**Memo: biaxial strain in the (0001) plane needed to reach a target minimum direct gap for Al2GaN3 (P3m1)**

This memo reports a search for the biaxial strain in the (0001) plane at which Al2GaN3 (P3m1) has a minimum direct gap of 2.478 eV, to within 0.020 eV. All runs use PBE in ABINIT. Only the following settings can be checked: 0, +1, +2 and +3 %.

Starting at 0 % yields 2.814 eV. The first run used the setting at one end of the range, and its value came out too high. Only settings on one side remain, so +1 % is next. It gives 2.740 eV. Since the last step moved toward the target without reaching it, the next run is at +2 %. Result: 2.652 eV. Not far enough yet. At +3 %, one step further, the result is 2.472 eV. Since this is within tolerance, the search ends after four runs.

All runs described above are listed below in the order they were made.

| strain (%) | minimum direct gap (eV) |
|---|---|
| 0 | 2.814 |
| 1 | 2.740 |
| 2 | 2.652 |
| 3 | 2.472 |